We want to find the pressure at which Sc3InO6 (Pm) has a minimum direct gap of 3.409 eV, to within 0.008 eV, using r2SCAN in GPAW 26.7.0. Runs are only possible at the following settings: 0, 2, 4 and 8 GPa.

The first run, at 0 GPa, gives 3.324 eV. Since the extreme setting we began with gave a value that was too low, the search could only proceed in one direction. Running 4 GPa next gave 3.414 eV. This meets the tolerance, and the search is finished.